The target was a surface energy of 0.475 J/m², within 0.030 J/m², and the candidates were 10 films that contain tin. I calculated them one at a time with PBEsol in SIESTA 5.4.2.

Earlier calculations had given the mean nearest-neighbour distance for every candidate, listed below.

```
candidate	crystal structure	film	mean nearest-neighbour distance (Å)
Ag3Sn(100)	Pmmn	4.8 Å	2.936
CoPdSn2(10-10)	P-3m1	6.8 Å	2.540
PtSn4(110)	Ccce	11.2 Å	2.730
Sn4Pb(100)	I-4m2	4.7 Å	2.990
SnPbSe2(100)	P4/nmm	6.5 Å	2.747
AuSn(10-10)	NiAs type	7.5 Å	2.794
LiMgSn(110)	half-Heusler	4.5 Å	2.870
WSn2(0001)	P6_222	10.0 Å	2.769
GeSn(10-10)	NiAs type	13.3 Å	2.832
CuAuSn(001)	I4/mmm	13.0 Å	2.704
```

I relied on a trend seen in earlier results for films that contain tin: a larger mean nearest-neighbour distance mostly came with a lower surface energy.

The first candidate was CoPdSn2(10-10), and its surface energy came out as 1.355 J/m². The result was above the target, so the next candidate needed a larger mean nearest-neighbour distance. I chose Ag3Sn(100) (2.936 Å), which gave 0.919 J/m². Since the value was too high, I went for Sn4Pb(100), with a larger mean nearest-neighbour distance of 2.990 Å. It came out at 0.461 J/m². Since that was close enough to 0.475 J/m², this crystal was the one sought.